Finding a crystal with a chosen net spin moment per atom outside the frozen 4f shells among crystals of four elements

In this exercise we search among 14 crystals of four elements for one whose net spin moment per atom outside the frozen 4f shells is 1.09 μB within 0.05 μB. Each candidate is calculated in turn with PBE in VASP 6.6.1.

The table below lists, for each candidate, the volume per atom obtained in earlier calculations.

```json
[
  {"candidate": "Tm12Mg2V2Fe (I4/mmm)", "volume per atom (Å³)": 26.53},
  {"candidate": "DyMg2Cr3S8 (R-3m)", "volume per atom (Å³)": 20.30},
  {"candidate": "Er2Ta3Mn5B5 (Pmmn)", "volume per atom (Å³)": 12.07},
  {"candidate": "Nd2Fe13Co4B2 (C2/m)", "volume per atom (Å³)": 12.96},
  {"candidate": "ErMn2SiB (Cmcm)", "volume per atom (Å³)": 13.96},
  {"candidate": "Ba2SmMnS5 (Cmc2_1)", "volume per atom (Å³)": 27.15},
  {"candidate": "La2TmMn9Ga6 (P6/mmm)", "volume per atom (Å³)": 17.20},
  {"candidate": "SmY2Fe2Co7 (R-3m)", "volume per atom (Å³)": 14.88},
  {"candidate": "LaSmFe2Sn4 (Cmcm)", "volume per atom (Å³)": 23.78},
  {"candidate": "Sm4Al6Ga6Ni (Im-3m)", "volume per atom (Å³)": 19.31},
  {"candidate": "PrMn3NiC (P6/mmm)", "volume per atom (Å³)": 13.58},
  {"candidate": "Dy3Ni2As2P2 (C2/c)", "volume per atom (Å³)": 19.43},
  {"candidate": "Nd4ZnFe10Ge3 (R-3m)", "volume per atom (Å³)": 16.65},
  {"candidate": "Dy6Y4Zn3Fe (P6_3/mmc)", "volume per atom (Å³)": 26.14}
]
```

Earlier results for crystals of four elements show that volume per atom and net spin moment per atom outside the frozen 4f shells mostly move in opposite directions, so that a larger volume per atom tends to go with a smaller value of net spin moment per atom outside the frozen 4f shells. We use this to guide the choice among the candidates. The search opens with Dy6Y4Zn3Fe, whose net spin moment per atom outside the frozen 4f shells is 0.00 μB. Since the result is too low, we choose Nd4ZnFe10Ge3, whose volume per atom of 16.65 Å³ is smaller. The calculation gives 1.05 μB. We have therefore found the crystal we were looking for, after two runs in total.